In this example we had 11 crystals of space group I4_1/amd and wanted to find one with a formation energy of −0.9940 eV/atom, within 0.0800 eV/atom. We calculated the formation energy with r2SCAN in VASP 6.6.1, one candidate at a time. We began by looking up the mean nearest-neighbour distance of each candidate, which earlier calculations had already provided. These values are collected here.

| candidate | mean nearest-neighbour distance (Å) |
|---|---|
| BaLi2O2 | 1.9783 |
| NaBiTe2 | 3.1387 |
| LiInSe2 | 2.6966 |
| YAsO4 | 1.7960 |
| ZnCuO2 | 2.0507 |
| SrSi2 | 2.6116 |
| CaCrO4 | 1.7764 |
| TiSe2 | 2.5211 |
| LiSbSe2 | 2.8286 |
| MgZnO2 | 2.0956 |
| WMoSi4 | 2.5854 |

Among crystals of space group I4_1/amd, a larger mean nearest-neighbour distance had mostly gone together with a higher formation energy in earlier results. This pattern helped us decide which candidate to try.

As the first candidate we took LiSbSe2. The result was −0.7185 eV/atom.

The result was above the target. We therefore picked LiInSe2, with a smaller mean nearest-neighbour distance of 2.6966 Å, and got −0.9539 eV/atom.

This was the crystal we had been looking for, so the search stopped here.